For Mg2GeSnO6 (R3), we seek the pressure at which the lattice parameter a comes to 5.1787 Å within 0.0040 Å, using SevenNet-0 calculations in SevenNet 0.13.0. Calculations are available only at 0, 2, 4 and 8 GPa, so the answer must be chosen from these settings.

The first run, at 2 GPa, gives 5.1710 Å. The value so far is too low. Since pressure usually shortens the lattice parameters, the next run uses 0 GPa, which gives 5.1891 Å. Between the neighbouring settings 0 GPa and 2 GPa the result crosses 5.1787 Å, but no available setting lands within the tolerance. The closest is 2 GPa, at 5.1710 Å. A linear estimate puts the crossing at about 1.1 GPa.